Which of 11 crystals that contain aluminium has a mean nearest-neighbour distance of 1.964 Å, within 0.030 Å? Candidates are calculated one after another with RPBE+D3 in GPAW. For every candidate the mean atomic mass is already available:

| candidate | structure | mean atomic mass (u) |
|---|---|---|
| GaAlAs2 | P-4m2 | 61.64 |
| Li2LaAl | Heusler | 44.94 |
| AlGa2SbAs2N2 | P3m1 | 58.26 |
| AlGaO3 | R3c | 28.94 |
| AlGa2P3 | Imm2 | 43.23 |
| AlAs | zinc blende | 50.95 |
| Al2GaInSe6 | P1 | 71.23 |
| AlGaPN | Pmc2_1 | 35.42 |
| AlSb | zinc blende | 74.37 |
| AlP | zinc blende | 28.98 |
| AlGa2BP4 | Pm | 37.64 |

In earlier results for crystals that contain aluminium, crystals whose mean atomic mass is higher mostly had a larger mean nearest-neighbour distance. The search follows this rule within the family.

1. For Li2LaAl, the first candidate, the calculation gives 3.048 Å.
2. With the result too high, AlGaO3 is chosen for its lower mean atomic mass of 28.94 u. It returns 1.907 Å.
3. A straight line through the last two results puts the target at a mean atomic mass of about 29.74 u. Of the remaining candidates, AlP comes nearest (28.98 u) and gives 2.376 Å.

After three runs, the search ends without a match. The guiding rule and the values obtained place the mean atomic mass of the wanted crystal between 28.94 u and 28.98 u, yet no candidate left untried has a value in this interval. Closest was AlGaO3, with 1.907 Å.